The question is which pressure gives YGe2SbTe5 (P3m1) an effective hole mass of 0.093 mₑ, to within 0.007 mₑ. I answered it with GLLB-SC calculations in GPAW 26.7.0. All structures had been relaxed with rev-vdW-DF2 before these runs. Runs are only available at 0, 1, 2 and 4 GPa.

First run at 0 GPa, result 0.169 mₑ. The value from the first run, at the edge of the available settings, is too high. That leaves one direction only, and 1 GPa gives 0.134 mₑ. Drawing a straight line through the last two results gives about 2.2 GPa. At 2 GPa, the closest setting, the result is 0.108 mₑ. Correct direction, too small a step. Next run at 4 GPa: 0.073 mₑ. There is no setting that hits 0.093 mₑ. It falls between the results of the adjacent settings 2 GPa and 4 GPa, both outside the tolerance. Closest: 2 GPa, with 0.108 mₑ. By linear interpolation the target corresponds to about 2.9 GPa.